The aim is a band gap of 2.670 eV (tolerance 0.008 eV) for BaTi2PbO6 (Amm2), to be reached by varying the strain along [010] under uniaxial stress. Calculations use r2SCAN in VASP 6.6.1. The accessible settings are restricted to 0, +0.8, +1.6 and +2.4 %.

Starting from +2.4 %, the calculation gives 2.836 eV. The opening run at the edge of the range produced a value that is too high. With one side excluded, the search continues at +1.6 %, which yields 2.774 eV.

A straight line through the last two runs reaches the target at about +0.26 %. The nearest available setting, 0 %, gives 2.669 eV. No further adjustment is required, as this result meets the tolerance.